**Finding the pressure that gives Zr2HfTiO8 (P2) a chosen volume per atom**

Which pressure gives Zr2HfTiO8 (P2) a volume per atom of 13.29 Å³, within 0.02 Å³? To find out, we calculate the volume per atom with PBEsol in VASP 6.6.1 at several settings. Only the settings 0, 1.5, 3 and 6 GPa are open to calculation, and no values in between can be tried.

The search opens with a run at 0 GPa, which gives 13.38 Å³. So far the value is too high. Physics gives a clear hint here: pressure lowers the volume per atom. Following that hint, we move to 3 GPa and obtain 13.17 Å³. The last two points, joined by a straight line, reach the target at about 1.3 GPa. At 1.5 GPa, the nearest setting, the result is 13.28 Å³. The run at 1.5 GPa, with 13.28 Å³, meets the target, and we stop after three runs.